Using Quantum ESPRESSO 7.5 with PBEsol, we search for the strain along [001] under uniaxial stress that brings the minimum direct gap of LiI (rock salt) to 4.371 eV within 0.004 eV. Only the settings -2, -1, 0, +1 and +2 % are admissible for the calculations.

We start at +2 % and obtain 4.255 eV.
The first run used a setting at one end of the available range and gave a value below the target, so only settings on one side remain. The next run, at 0 %, gives 4.351 eV.
The result moved toward the target without reaching it. A run further on, at -1 %, returns 4.360 eV.
Drawing a straight line through the last two results points to about -2.2 %. The run at -2 %, closest to this, gives 4.369 eV.
No further adjustment is required, as this result meets the tolerance.